Mg2ZnCl6 (C2/m): finding the biaxial strain in the (100) plane that gives a chosen band gap

At which biaxial strain in the (100) plane does the band gap of Mg2ZnCl6 (C2/m) come to 4.277 eV, within 0.004 eV? I answered this with LDA calculations in FLEUR MaX-R8.1. The structures used here had already been relaxed with PBE+D3(BJ). The available settings are -1, 0, +1 and +2 %. No runs are possible between or beyond these values.

The search began at 0 %, with a result of 4.338 eV.

The result lies above the target, but one run says nothing about the direction, so I added a run at +2 %. That gave 4.279 eV.

The value of 4.279 eV at +2 % is close enough to 4.277 eV. In total I needed two runs.